Which of the crystals of space group P4/mmm has the wanted density of states near the Fermi level

This entry searches 13 crystals of space group P4/mmm for one with a density of states near the Fermi level of 0.46 states/eV per atom, within 0.05 states/eV per atom. Each candidate is calculated in turn with PBE in SIESTA. The mean nearest-neighbour distance of each candidate comes from earlier calculations and is collected in the following table.

```
candidate  mean nearest-neighbour distance (Å)
Al3Rh                                    2.668
Ca2FeSbO6                                2.110
TaCo2Rh                                  2.634
Al3Ga2Ni5                                2.517
Ti2CoCu                                  2.601
Ba2TaBiO6                                2.277
CdSnO2                                   2.471
FeCoNi5Pd                                2.499
BaCaCd2O4                                2.344
Ca2TaBiO6                                2.225
AlIn                                     3.125
NiPt                                     2.647
Li3Ag2                                   2.750
```

In earlier results for crystals of space group P4/mmm, the ones with a larger mean nearest-neighbour distance mostly had a higher density of states near the Fermi level as well. This serves as a guide for the search.

The first candidate is TaCo2Rh, and its density of states near the Fermi level comes out as 0.91 states/eV per atom.

Too high. Moving to a smaller mean nearest-neighbour distance, the next choice is CdSnO2 (2.471 Å), which yields 0.12 states/eV per atom.

Drawing a straight line through the two latest results, the target should lie near a mean nearest-neighbour distance of 2.541 Å. The closest remaining candidate is Al3Ga2Ni5 (2.517 Å), which yields 0.43 states/eV per atom.

This crystal is within the tolerance, and the search is complete.